The question addressed is which biaxial strain in the (001) plane brings the density of states near the Fermi level of TaVMoSi6 (P2) to 0.457 states/eV per atom, within 0.005 states/eV per atom. Answers are obtained from PBE calculations carried out in GPAW 26.7.0. Calculations are available only at the following settings: -2.4, -1.2, 0, +1.2 and +2.4 %.

The initial setting is -1.2 %. This gives 0.377 states/eV per atom. As the result falls short of the target and its dependence on the setting is not yet known, a second point is taken at +1.2 %, which gives 0.430 states/eV per atom. According to a linear estimate based on the last two runs, the target should be met at about +2.4 %. At +2.4 %, the nearest setting that can be used, the result is 0.456 states/eV per atom. This agrees with the target of 0.457 states/eV per atom within the tolerance, and the search ends after three runs.

The complete set of runs, arranged in the order in which they were made, is given in the table below.

| strain (%) | DOS within 0.2 eV of the Fermi level (states/eV per atom) |
|---|---|
| -1.2 | 0.377 |
| 1.2 | 0.430 |
| 2.4 | 0.456 |